This search asks which pressure gives K2InAuI6 (P4/mmm) a mean nearest-neighbour distance of 3.0054 Å, within 0.0080 Å. The calculations are done with SevenNet-0 in SevenNet. Runs can be done at 0, 2, 4 and 6 GPa, but not at any setting in between or beyond.

At 0 GPa, the first result is 3.1290 Å. Physics helps here: pressure usually brings the atoms closer together. As the current value is too high, we move to 4 GPa. The result is 3.0047 Å.

This lies within the tolerance, and we stop here after two runs. If we interpolate between the runs, the value of exactly 3.0054 Å falls at about 3.98 GPa.